### Selection of a crystal with a prescribed maximum zone-centre phonon frequency without LO shift from crystals of space group R3

This entry documents a search among 10 crystals of space group R3 for a maximum zone-centre phonon frequency without LO shift of 732 cm⁻¹ (tolerance 10 cm⁻¹), evaluating candidates individually with PBEsol in VASP 6.6.1. Earlier calculations give the following values of mean nearest-neighbour distance for the candidates.

| candidate | mean nearest-neighbour distance (Å) |
|---|---|
| Na2NbBiO6 | 2.078 |
| ZnPbBi2O6 | 2.136 |
| Hf2ZnCdO6 | 2.053 |
| LuAl3O6 | 1.898 |
| AlGa3Se6 | 2.522 |
| ZnSiBi2O6 | 1.935 |
| Al2Se3 | 2.355 |
| ZnCdSn2O6 | 2.065 |
| Al2Ga3InN6 | 1.930 |
| Ti2AlCuO6 | 1.900 |

For crystals of space group R3, earlier results indicate that mean nearest-neighbour distance and maximum zone-centre phonon frequency without LO shift mostly move in opposite directions. Candidates with a larger mean nearest-neighbour distance are therefore expected to have a lower maximum zone-centre phonon frequency without LO shift. The first candidate is Ti2AlCuO6, with a maximum zone-centre phonon frequency without LO shift of 709 cm⁻¹. Too low, so the search moves to a smaller mean nearest-neighbour distance. LuAl3O6, with 1.898 Å, gives 731 cm⁻¹. With this result the target of 732 cm⁻¹ is met within the tolerance, and this crystal is therefore the answer.